Runs with r2SCAN in VASP 6.6.1 are used to find the biaxial strain in the (010) plane at which ZrTiSn2 (Pmn2_1) reaches a density of 7.32 g/cm³. A deviation of up to 0.01 g/cm³ is accepted. Calculations are available only at -2.25, -1.5, -0.75 and 0 %.

Run 1 is at 0 % and gives 7.22 g/cm³. A result that is too low calls for a change of setting. The change is chosen because stretching a crystal usually lowers its density. -0.75 % is taken next. It yields 7.26 g/cm³.

The last step went the right way but not far enough. The next run is at -2.25 %, further on. It gives 7.33 g/cm³. The tolerance is met. The search took three runs in total. Interpolation between the runs puts exactly 7.32 g/cm³ at about -2.036 %.

The following table repeats the runs from the text. Their order matches the order in which they were made.

```
strain (%)  density (g/cm³)
0                      7.22
-0.75                  7.26
-2.25                  7.33
```